**The maximum zone-centre phonon frequency without LO shift of Al2SbP (P-4m2) as a function of strain along [100] under uniaxial stress**

Calculations with rev-vdW-DF2, done in CP2K 2026.2, are used to find the strain along [100] under uniaxial stress at which the maximum zone-centre phonon frequency without LO shift of Al2SbP (P-4m2) comes to 372.2 cm⁻¹, within a tolerance of 0.1 cm⁻¹. For reference, the available settings are -2.4, -1.2, 0, +1.2 and +2.4 %, and no others.

We begin at 0 %, which gives 373.0 cm⁻¹.

The value is above the target, and a single run cannot tell the direction, so we try −1.2 % next. The result is 380.4 cm⁻¹.

The last step went the wrong way, so the next run is at +1.2 %, on the other side. It gives 372.5 cm⁻¹.

The target is still ahead in the same direction. A run at +2.4 % gives 372.2 cm⁻¹.

This falls within the tolerance, so the search is complete.